# The strain along [0001] under uniaxial stress at which GaIn4As4P (R3m) reaches a target volume per atom

The aim is to find the strain along [0001] under uniaxial stress that gives GaIn4As4P (R3m) a volume per atom of 26.829 Å³, to within 0.040 Å³. We run calculations with PBEsol in VASP 6.6.1 to find it. Only the following settings are possible for the runs: -2.4, -1.2, 0, +1.2 and +2.4 %.

We begin with a run at −1.2 %. It gives 26.381 Å³. It is known that stretching a crystal usually gives it more volume. The current value is too low, so the next setting was 0 %. This run gave 26.546 Å³. We draw a straight line through the last two results. It meets the target at about +2.1 %. So we run at +2.4 %, the closest available setting, and get 26.895 Å³. The target lies between the results at 0 % and +2.4 %. So the next run is at +1.2 %, between the two. It gives 26.717 Å³. Between +1.2 % and +2.4 % there is no other setting. The target of 26.829 Å³ lies between their results, but neither is within the tolerance. The closest is +2.4 %, with 26.895 Å³. A linear estimate gives about +2.0 %.